We have 9 crystals of three elements. We want one with an effective electron mass of 0.355 mₑ, give or take 0.010 mₑ. Each candidate is calculated in turn with r2SCAN+rVV10 in VASP 6.6.1. These calculations use structures that were relaxed with PBEsol. For each candidate, earlier calculations provide the minimum direct gap. These values are collected below.

```
candidate  structure  minimum direct gap (eV)
LuNbO4      I4_1/amd                      4.5
AlGa5Sb6        P3m1                      0.4
AlGa5P6         P3m1                      1.8
YAlN2           R-3m                      2.6
AlInO3      P6_3/mmc                      3.3
AlGa5N6         P3m1                      2.6
AlInP2          P3m1                      2.1
AlGa5As6        P3m1                      1.0
CdGeP2         I-42d                      1.3
```

Earlier results on crystals of three elements help here. Where the minimum direct gap is larger, the effective electron mass is mostly larger. The next candidate is chosen on this basis. We start with AlGa5As6. The result is 0.077 mₑ. Below the target, so we move to a larger minimum direct gap. AlInP2 (2.1 eV) yields 0.356 mₑ. The target was 0.355 mₑ. This crystal meets it, so the search stops here.